To find the strain along [0001] under uniaxial stress at which In2SbP (P3m1) attains a mean nearest-neighbour distance of 2.6651 Å, within 0.0005 Å, we performed a series of PBE calculations with VASP 6.6.1. Since runs are possible only at 0, +0.5, +1 and +1.5 %, the answer is restricted to these values.

An initial calculation at +1 % yields 2.6685 Å. It is known that stretching a crystal usually moves its atoms apart. As the current result was too high, this pointed to 0 % as the next setting, and the run there gave 2.6617 Å. A straight line through the last two results reaches the target at about +0.50 %. The nearest available setting is +0.5 %, which gives 2.6649 Å. The result is thus within the tolerance, and the search concluded after three runs in total.